## Which of the crystals that contain aluminium has the Debye temperature we need

The question for this entry: which of 9 crystals that contain aluminium has a Debye temperature of 203 K, within 10 K? We calculate the Debye temperature with PET-OMAD-S in UPET, one candidate at a time. The following table collects the volume per atom of the candidates from earlier calculations.

```
candidate     structure  volume per atom (Å³)
Sc2AlIn2N5         R-3m                  11.1
Al3CoNiRu          P4mm                  12.1
AlInCdSe4           I-4                  26.5
Al5SbAs2P2          R3m                  23.0
Al3Ga2B3N8           Pm                   8.8
AlBAsN              R3m                  12.4
Al3CoIr2          P-3m1                  12.8
Al2InCu3O6         C2/m                  11.1
Zr3Hf3Al6C10      P-3m1                  11.9
```

Among crystals that contain aluminium, a larger volume per atom mostly goes with a lower Debye temperature, according to earlier results. This tells us where to look first. Our first calculation is for Al2InCu3O6: 496 K. Too high. The next candidate is Al5SbAs2P2, with a larger volume per atom of 23.0 Å³, and it gives 369 K. The result is above the target. We move to a larger volume per atom and pick AlInCdSe4 (26.5 Å³), which gives 206 K. That is within the tolerance, so this is the crystal we were looking for.